## Adjusting biaxial strain in the (0001) plane to obtain a given minimum direct gap for CdSnO3 (R-3)

I want to find the biaxial strain in the (0001) plane at which CdSnO3 (R-3) has a minimum direct gap of 1.21 eV, within 0.01 eV. For this, I run PBEsol calculations in VASP 6.6.1. I can run the calculations only at the following settings: -1.5, -1, -0.5 and 0 %.

My first calculation is at 0 %, with a result of 1.15 eV.
I began at the extreme setting of the range. That result fell short of the target, which leaves only the settings on one side. With -0.5 % I get 1.18 eV.
A straight line through the last two runs reaches the target at about -1.00 %. The nearest available setting is -1 %, which gives 1.21 eV.
That meets the target of 1.21 eV within the tolerance, and the search ends after three runs.

I list the complete sequence of runs below, in the order in which I performed them.

| strain (%) | minimum direct gap (eV) |
|---|---|
| 0 | 1.15 |
| -0.5 | 1.18 |
| -1 | 1.21 |